### Finding a set effective hole mass among crystals that contain boron

Task: among 9 crystals that contain boron, find one with an effective hole mass of 0.110 mₑ, within 0.020 mₑ. Method: LDA. Program: CP2K 2026.2. One candidate per run.

The candidates and their band gap, as known from earlier calculations, are as follows.

| candidate | band gap (eV) |
|---|---|
| Ga2BP3 (P3m1) | 0.718 |
| B4AsP3 (Amm2) | 1.117 |
| Ga3BP4 (R3m) | 0.775 |
| AlGa2BN4 (R3m) | 2.880 |
| ScAlB2N4 (P3m1) | 1.817 |
| B4P3N (P-43m) | 0.587 |
| AlGaB2N4 (Pmm2) | 2.208 |
| AlGaB2As4 (P-42m) | 0.659 |
| Al2In2BAs5 (Cm) | 0.409 |

Guide for the search: in earlier results for crystals that contain boron, the effective hole mass is mostly larger where the band gap is larger.

AlGa2BN4 is calculated first. The effective hole mass is 0.560 mₑ.

Above the target. Next candidate: B4AsP3, with a smaller band gap of 1.117 eV. Result: 0.275 mₑ.

This is too high. The next choice is B4P3N, whose band gap is smaller, at 0.587 eV. It gives 0.272 mₑ.

Too high. So the next candidate has a smaller band gap. This is Al2In2BAs5, at 0.409 eV. Result: 0.115 mₑ.

The candidate Al2In2BAs5 gives 0.115 mₑ, which meets the target of 0.110 mₑ. The search used four runs.